# Finding the strain along [001] under uniaxial stress at which SrZrTiPbO6 (P4mm) reaches a target density

At which strain along [001] under uniaxial stress does the density of SrZrTiPbO6 (P4mm) reach 6.63 g/cm³, within 0.01 g/cm³? Calculations with PBEsol in VASP 6.6.1 answer this. Runs can only be done at -3, -1.5, 0, +1.5 and +3 %. Nothing in between is available.

Starting at −1.5 %, the calculation returns 6.72 g/cm³. We know that stretching a crystal usually lowers its density. With the value so far too high, the next setting to try is 0 %. It gives 6.67 g/cm³. Joining the last two results by a straight line gives about +1.2 % for the target. At +1.5 %, the nearest setting, the result is 6.63 g/cm³. That is close enough to the target of 6.63 g/cm³, so the search stops here after three runs.